Target: a band gap of 1.095 eV, give or take 0.080 eV. Candidates: 13 crystals that contain magnesium. Method: PBE in CP2K 2026.2, one crystal per run. From earlier calculations, the formation energy of each candidate is already known:

| candidate | structure | formation energy (eV/atom) |
|---|---|---|
| MgTiIn2N4 | P-6m2 | -0.368 |
| MgZn2Cd2S5 | C2/m | -0.689 |
| Mg4CdO5 | Cm | -2.201 |
| MgZnF4 | I4_1/amd | -2.739 |
| Mg4AuBi2Sb3 | Pm | -0.067 |
| MgZn5As4 | P-42m | -0.049 |
| Ca2MgZnPd | Imm2 | -0.433 |
| Mg3Zn4O7 | R3m | -1.852 |
| SrMgHfTiO6 | Pmmm | -2.932 |
| Mg2Zn2AgAu | P-6m2 | -0.266 |
| MgCo6Ge6 | P6/mmm | -0.182 |
| MgZrAl2O6 | P4/mmm | -2.669 |
| MgBi2 | P6/mmm | 0.067 |

In earlier results for crystals that contain magnesium, formation energy and band gap mostly move in opposite directions: a higher formation energy, a smaller band gap. That tells us where to look.

We start with Ca2MgZnPd, which gives 0.000 eV. The value falls short. A lower formation energy should help, so Mg3Zn4O7, at -1.852 eV/atom. It gives 1.101 eV. This crystal meets the condition, and the search ends here.